We searched for the biaxial strain in the (0001) plane that brought the band gap of BN (P6_3/mmc) to 5.518 eV, within 0.010 eV, using PBE0@PBE calculations in GPAW. The calculations started from crystal structures that had been relaxed with rVV10. Runs could be carried out only at -1, 0, +1 and +2 %.

At 0 %, the first calculation gave 5.601 eV. Because the value was too high and one run could not tell the direction, the next run was placed at -1 %. It gave 5.683 eV.

A straight line through the last two runs reached the target at about +1.0 %. The nearest available setting was +1 %, which gave 5.515 eV. This met the requirement, and no further runs were made.